Matching a prescribed minimum direct gap within a set of crystals that contain gallium

Calculations with PBEsol in FLEUR MaX-R8.1 are used, one candidate at a time, to find which of 12 crystals that contain gallium has a minimum direct gap of 0.32 eV to within 0.06 eV. Relaxed structures were taken from a prior step with r2SCAN. The mean atomic mass is already known for every candidate and is listed below.

| candidate | structure | mean atomic mass (u) |
|---|---|---|
| AlGa3SbP3 | Pmm2 | 56 |
| GaIn3S6 | R3 | 61 |
| Ga3Fe | P4_2/mnm | 66 |
| AlGa3SbAs3 | Pmm2 | 73 |
| Ga2O3 | C2/m | 37 |
| Ga3SbAsP | Imm2 | 73 |
| GaB2SbP2 | P3m1 | 46 |
| GaB2As3 | P3m1 | 53 |
| Sc2GaIn2N5 | R3m | 46 |
| ZnGa2GeN4 | I-42m | 42 |
| AlGaSbAs | R3m | 73 |
| Sc2GaIn2N5 | R-3m | 46 |

As earlier results for crystals that contain gallium show, those with a higher mean atomic mass tend to have a smaller minimum direct gap, which serves as a guide in choosing candidates.

1. With Sc2GaIn2N5 (R3m) as the first candidate, the result is 1.38 eV.
2. With the value too high, Ga3Fe follows, having a higher mean atomic mass of 66 u. It gives 0.65 eV.
3. Next comes AlGa3SbAs3, chosen for its higher mean atomic mass of 73 u because the last result was too high, and it yields 0.28 eV.

Since the result is close enough to the target of 0.32 eV, this is the crystal sought, found after three runs.